Goal: find the strain along [0001] under uniaxial stress at which the band gap of BaTiO3 (R3m) reaches 4.47 eV, within 0.01 eV. We run GLLB-SC calculations in GPAW 26.7.0. Before these calculations, another method, PBEsol, relaxes the crystal structures. The only settings we can calculate are -1.6, -0.8, 0, +0.8 and +1.6 %.

The run at −1.6 % gives 4.26 eV. The value from the first run, at an end of the range, is too low. The search therefore continues on the remaining side with 0 %, and the result is 4.40 eV.

We fit a straight line to the last two runs, which hits the target near +0.80 %. The run at +0.8 %, closest to that, gives 4.47 eV. This is within the tolerance, so the search stops here.